Mean nearest-neighbour distance of Zr2InC (P6_3/mmc) as a function of biaxial strain in the (0001) plane

Here the mean nearest-neighbour distance of Zr2InC (P6_3/mmc) should come out at 2.5089 Å, within 0.0030 Å. The unknown is the biaxial strain in the (0001) plane. We search for it with r2SCAN runs in VASP. Calculations can be run at -3, -1.5, 0, +1.5 and +3 %, and at no other setting.

To begin, we take 0 %. This yields 2.5229 Å.

So far the value is too high. Since stretching a crystal usually moves its atoms apart, the search moves to −1.5 %. The result is 2.5087 Å. This meets the target of 2.5089 Å. We stop here.